Which of 11 crystals of space group P4mm that contain platinum has a density of states near the Fermi level of 0.762 states/eV per atom, within 0.030 states/eV per atom? We calculate the density of states near the Fermi level for one candidate at a time, with r2SCAN in VASP. The mean atomic mass needs no new calculation. The table shows it for each candidate.

| candidate | mean atomic mass (u) |
|---|---|
| Fe3CoNiPt | 80 |
| NiPtRu2 | 114 |
| Al3NiPtRh | 73 |
| TiFeNiPt | 89 |
| Al2CuPt | 78 |
| MnFeNiPt | 91 |
| Al3NiCuPt | 66 |
| Fe3NiPdPt | 88 |
| TiPtRuW | 132 |
| Al3CuPd3Pt | 82 |
| CoNi4Pd2Pt | 88 |

For crystals of space group P4mm that contain platinum, earlier results link the two properties: when the mean atomic mass is higher, the density of states near the Fermi level is mostly higher. We choose candidates with this in mind.

1. The first candidate is Al3NiPtRh. Its density of states near the Fermi level comes out as 0.345 states/eV per atom.
2. Below the target. Next comes MnFeNiPt, with a higher mean atomic mass of 91 u. It gives 0.812 states/eV per atom.
3. A straight line through the two latest results points to a mean atomic mass near 89 u. The remaining candidate closest to this is TiFeNiPt (89 u). The calculation yields 0.753 states/eV per atom.

That matches the target of 0.762 states/eV per atom, and we stop here after three runs.